Searching crystals of three elements for a chosen minimum direct gap

We ask which of 12 crystals of three elements has a minimum direct gap of 2.428 eV, within 0.090 eV. The minimum direct gap is calculated with PBEsol in CP2K 2026.2, one candidate at a time. The structures used here had previously been relaxed with LDA. For every candidate, the mean atomic mass is known in advance and is given in the following table.

| candidate | structure | mean atomic mass (u) |
|---|---|---|
| Ta3NbO10 | Pm | 57 |
| ZrGeO4 | Pmmn | 38 |
| Ge5Te4S | Cm | 91 |
| ZrSiO4 | Pmmn | 31 |
| Al2Ga3P5 | Cm | 42 |
| LaNbO4 | P-4m2 | 49 |
| LiNbO3 | R3c | 30 |
| Li8GeO6 | P6_3cm | 15 |
| MgZn2S3 | Cc | 42 |
| LuNbO4 | P-4m2 | 55 |
| ZnSnO3 | R-3 | 46 |
| MgZnSe2 | P6_3mc | 62 |

The choice of candidates is guided by earlier results for crystals of three elements, in which a higher mean atomic mass usually came with a smaller minimum direct gap.

The first candidate is LiNbO3, and its minimum direct gap comes out as 3.513 eV. Since the value is too high, we move to a crystal with a higher mean atomic mass, namely LaNbO4 at 49 u. Its result is 1.899 eV. Since the value is too low, we move to a crystal with a lower mean atomic mass, namely ZrGeO4 at 38 u. Its result is 1.352 eV. For ZrGeO4, the value moved the wrong way despite its mean atomic mass, which shows that other factors play a part. The search goes on. Since the value is too low, we move to a crystal with a lower mean atomic mass, namely ZrSiO4 at 31 u. Its result is 2.508 eV. This crystal is therefore the one being looked for, and the search stops.